For LaCoO3 (R-3c), the biaxial strain in the (0001) plane is sought at which the density comes to 7.517 g/cm³ (within 0.008 g/cm³). The runs use PBEsol in VASP. Runs are possible only at the following settings: -1, -0.5, 0, +0.5 and +1 %.

First run: -0.5 %, giving 7.605 g/cm³. So far the value is too high, and stretching a crystal usually lowers its density. Hence the next run uses 0 %. Result: 7.563 g/cm³. By a straight line through the last two points, the target lies at about +0.55 %. +0.5 % is nearest and gives 7.521 g/cm³. That is within the tolerance. The search stops here, after three runs.

Summary of all runs, in chronological order:

| strain (%) | density (g/cm³) |
|---|---|
| -0.5 | 7.605 |
| 0 | 7.563 |
| 0.5 | 7.521 |